Tuning the refractive index at 589 nm of MoSe2 (P6_3/mmc) by biaxial strain in the (11-20) plane

For MoSe2 (P6_3/mmc), the refractive index at 589 nm depends on the biaxial strain in the (11-20) plane. Using MVS in VASP, we search for the biaxial strain in the (11-20) plane that gives 4.412, within 0.007. The crystal structures were relaxed beforehand with HSE06+D3. Consider only 0, +0.8, +1.6 and +2.4 %, since runs at any other setting are not possible here.

The first run, at 0 %, gives 4.521. At the outermost setting the value is too high. The remaining candidates all lie on one side, and the next is +1.6 %. This run gives 4.417. This meets the target of 4.412 within the tolerance. The search ends after two runs.